This example searches among 13 crystals that contain magnesium. The goal is a band gap of 0.870 eV, within 0.200 eV. Each run calculates one candidate with HSE06 in VASP 6.6.1. Structure relaxation was done earlier, with PBEsol.

The mean atomic mass is known in advance for each crystal. Here are the values.

| candidate | structure | mean atomic mass (u) |
|---|---|---|
| MgH2 | rutile | 9 |
| MgMnTe2 | P-4m2 | 84 |
| MgCdTeSe | I2_12_12_1 | 86 |
| Mg2TiO4 | P-3m1 | 23 |
| CaMgFeH6 | F-43m | 14 |
| MgHf2ZnO6 | R3 | 54 |
| MgS2 | R-3m | 29 |
| Mg3CdO4 | Pm-3m | 31 |
| MgSc4CdO8 | F-43m | 32 |
| MgHg2Te3 | I-4m2 | 135 |
| MgGa4CdO8 | F-43m | 39 |
| MgZnCd2Te4 | Cm | 103 |
| MgZn5O6 | R3 | 37 |

Earlier results for crystals that contain magnesium show that those with a higher mean atomic mass mostly have a smaller band gap. We use this to choose the next candidate. First we calculate MgSc4CdO8. This gives 5.333 eV. We are too high. A crystal with a higher mean atomic mass should help. MgZnCd2Te4 has 103 u and gives 2.014 eV. By a linear estimate, the target needs a mean atomic mass of about 127 u. The nearest crystal left is MgHg2Te3, with 135 u. Its value is 0.887 eV. This crystal is the one we were looking for.